**A search over the biaxial strain in the (0001) plane for the minimum direct gap of MgZrGe2O5 (P3m1)**

Using r2SCAN as run in VASP, calculations are performed for MgZrGe2O5 (P3m1) at several values of the biaxial strain in the (0001) plane until its minimum direct gap lies within 0.01 eV of 1.59 eV. The geometries were taken from an earlier relaxation with r2SCAN+rVV10. The calculations are possible at the settings -0.75, 0, +0.75 and +1.5 % and at no others.

The search begins at 0 %, where the result is 1.50 eV. Because the result is too low and a single run cannot reveal the direction to take, a further calculation follows at +0.75 %. It gives 1.54 eV.

A linear estimate from the last two points puts the target at roughly +1.69 %. The next run is therefore made at +1.5 %, the nearest available setting, and gives 1.59 eV. The value now agrees with the target of 1.59 eV within the tolerance, and the search is complete after three runs.